**Finding the strain along [100] under uniaxial stress that gives Ga3In2As3N2 (Imm2) a chosen mean nearest-neighbour distance**

The question: at which strain along [100] under uniaxial stress does the mean nearest-neighbour distance of Ga3In2As3N2 (Imm2) reach 2.3147 Å, within 0.0005 Å? Calculations with PBE in VASP 6.6.1 answer it. Runs are available only at -1, -0.5, 0, +0.5 and +1 %.

The first run, at 0 %, gives 2.3201 Å. At this point the value is too high. A known fact helps here: stretching a crystal usually moves its atoms apart. It points the search toward −0.5 %. The value for −0.5 % is 2.3174 Å. A linear estimate from the last two runs points to about −1.00 %. The closest setting we can use is −1 %. The result there is 2.3147 Å. This falls within the tolerance. No further runs are needed.